# The strain normal to the plane of ZnHgS2 (P3m1) as a function of the biaxial strain in the (10-10) plane

We determine, through calculations with PBEsol in VASP, the biaxial strain in the (10-10) plane at which the strain normal to the plane of ZnHgS2 (P3m1) equals 0.53 % within 0.10 %. Because the runs could be performed only at -1, -0.5, +0.5 and +1 %, the search for the wanted value is restricted to these settings.

Starting at +1 %, the calculation returns -1.07 %. The value so far was too low. Because a crystal that is stretched in a plane usually gets thinner across it, the next run used -0.5 %, which gave 0.54 %. This lies within the tolerance, so the search ends here. Interpolated between the calculated settings, the point giving exactly 0.53 % lies at about -0.491 %.